The task is to find the biaxial strain in the (0001) plane that brings the density of SiGe2Pb (P3m1) to 5.92 g/cm³. A deviation of up to 0.01 g/cm³ is accepted. We use PBEsol in VASP 6.6.1. The available settings are 0, +1, +2 and +3 %. No others can be used.

At +3 %, the first run yields 5.84 g/cm³. A value that is too low calls for a change of setting. Since stretching a crystal usually lowers its density, the change went toward +2 %. This gave 5.92 g/cm³. This meets the target of 5.92 g/cm³ within the tolerance. The search ends after two runs.